Finding the thickness of a film with (11-20) faces that gives Al3GaBiAs3 (R3m) the wanted ionisation energy

Our question is this: which thickness of a film with (11-20) faces brings the ionisation energy of Al3GaBiAs3 (R3m) to 4.780 eV, to within 0.020 eV? To find out, we run calculations with PBEsol in SIESTA. A different method, r2SCAN, was used earlier to relax the crystal structures. The available settings are 4.1, 6.2, 8.3 and 10.3 Å, and runs can only be done at these values.

At 8.3 Å, the first calculation gives 4.730 eV. We are below the target, and one run is not enough to know the direction. So the next run is at 4.1 Å, and it gives 5.165 eV. The target lies between the results at 4.1 Å and 8.3 Å, so the next run is at 6.2 Å, which lies between them. It gives 4.784 eV. That is close enough to the target of 4.780 eV, so the search stops here after three runs.